## Finding a crystal of a chosen Debye temperature among crystals that contain selenium

Sought: which of 14 crystals that contain selenium has a Debye temperature of 240 K, within 7 K. The Debye temperature is calculated with SevenNet-0 in SevenNet, one candidate at a time.

Values of volume per atom from earlier calculations are given for each candidate in the table below.

\begin{tabular}{lrr}
\hline
candidate & structure & volume per atom (Å³) \\
\hline
CuSeCN & P6\_3mc & 19.847 \\
Mg4Te2SeS & Pm & 29.354 \\
MgPbSe2 & R-3m & 25.324 \\
Zn5Te3Se2 & Cm & 27.090 \\
ZrHf3Se8 & Amm2 & 23.572 \\
Zn2TeSe & P4/mmm & 21.699 \\
ZnCuSe2 & R3m & 22.370 \\
Pb2TeSe & R-3m & 32.758 \\
TiPbSeO2 & P4/mmm & 16.378 \\
Sn4Te3SeS4 & Cm & 28.386 \\
Ta2SeC & P-6m2 & 14.888 \\
NaY3TeSeS3 & P-6 & 39.492 \\
Mg3Cd3SeS5 & Pmm2 & 19.955 \\
AlGaIn2Se6 & Cm & 25.317 \\
\hline
\end{tabular}

Previous results for crystals that contain selenium indicate that a larger volume per atom mostly comes with a lower Debye temperature. Candidates were chosen with this in mind.

1. A first calculation, for AlGaIn2Se6, gives 189 K.
2. The result is too low, so a crystal with a smaller volume per atom is taken next: Mg3Cd3SeS5, with 19.955 Å³. It gives 308 K.
3. The last two results, joined by a straight line, point to a volume per atom of about 23.019 Å³. Nearest among those left is ZrHf3Se8 (23.572 Å³), which gives 179 K.
4. From a straight line through the two latest results, a volume per atom of about 21.862 Å³ is expected to meet the target. Zn2TeSe, with 21.699 Å³, is nearest among the remaining ones. Result: 243 K.

The crystal sought has been found.